The pressure is varied until the volume per atom of Al2GaSb2As (Imm2) equals 25.69 Å³ to within 0.10 Å³. Each run is a calculation with PBEsol in VASP. Calculations are available only at the following settings: 0, 1.5, 3, 4.5 and 6 GPa.

Starting at 6 GPa, the value obtained is 24.71 Å³. With the value too low, the relation that pressure lowers the volume per atom determines the side on which to continue. The run at 3 GPa returns 25.69 Å³. The result matches the target within the tolerance, and the workflow stops after two runs.